This page tracks a search among 9 crystals of three elements. The goal is a transverse speed of sound of 2.60 km/s, give or take 0.10 km/s. Candidates are calculated one by one with PET-MAD-S 1.6+D3(BJ) in UPET.

Earlier calculations give the volume per atom of each candidate. The table below lists them.

| candidate | structure | volume per atom (Å³) |
|---|---|---|
| In3AsP2 | Cm | 26.22 |
| CaPbF4 | R-3m | 15.30 |
| Al4As3P | P-43m | 21.99 |
| Ba3CaH8 | Pm-3m | 18.36 |
| Al2CS | P3m1 | 15.16 |
| Na8SeS3 | Pm-3m | 22.99 |
| ZrPtGe | half-Heusler | 19.34 |
| SrTiO3 | cubic perovskite | 11.80 |
| KNaSe | P4/nmm | 30.44 |

Among crystals of three elements, a larger volume per atom mostly goes with a lower transverse speed of sound. This comes from earlier results. It helps us pick the next candidate.

Candidate 1 is Al2CS. It gives 4.98 km/s. Above target. The next choice is In3AsP2, with a larger volume per atom of 26.22 Å³. Its result is 2.37 km/s. Since the value is too low, we look for a smaller volume per atom. Na8SeS3 has 22.99 Å³. It gives 2.95 km/s. Status: finished, no crystal found. From the results and the search rule, the wanted crystal would need a volume per atom from 22.99 Å³ to 26.22 Å³. No remaining candidate has a volume per atom in that span. The closest value was the one for In3AsP2, at 2.37 km/s.